# A target density of states at the Fermi level among crystals that contain lead

This record follows a search through 12 crystals that contain lead for a density of states at the Fermi level of 0.499 states/eV per atom, within 0.030 states/eV per atom. Each candidate is calculated in turn with PBEsol, using the unnamed code.

Earlier calculations give the mean nearest-neighbour distance for every candidate, as shown in the following table.

| candidate | structure | mean nearest-neighbour distance (Å) |
|---|---|---|
| Si3Ge5Pb2 | I-4m2 | 2.4850 |
| Si9Pb | C2 | 2.5064 |
| RuPbO3 | cubic perovskite | 2.1270 |
| NbPb2BiO6 | P4/mmm | 2.2236 |
| La2MnCoPb2 | P-4m2 | 2.8672 |
| Ge5Sn2Pb3 | R3m | 2.6849 |
| MgPb2H6 | I4/mmm | 2.0900 |
| Gd2MnCoPb2 | P-4m2 | 2.8194 |
| Be2Pb2As3P | R3m | 2.3794 |
| CdPb2H6 | I4/mmm | 2.0898 |
| HgPb2H6 | I4/mmm | 2.0953 |
| BePbAs2 | R3m | 2.3957 |

Among crystals that contain lead, a larger mean nearest-neighbour distance has mostly gone with a higher density of states at the Fermi level in earlier results. We use this to pick the next candidate.

For the first candidate, Si3Ge5Pb2, the density of states at the Fermi level comes out as 0.068 states/eV per atom.

Since the value falls short of the target, Gd2MnCoPb2 was taken next because of its larger mean nearest-neighbour distance of 2.8194 Å. The result is 0.791 states/eV per atom.

A linear estimate from the last two results points to a mean nearest-neighbour distance of about 2.6843 Å. The closest candidate left is Ge5Sn2Pb3, at 2.6849 Å. It gives 0.130 states/eV per atom.

No candidate was found. Going by the results collected and the rule used to choose candidates, a crystal that meets the target would have a mean nearest-neighbour distance between 2.6849 Å and 2.8194 Å. None of the candidates still untried falls there. The best result, 0.791 states/eV per atom, belongs to Gd2MnCoPb2.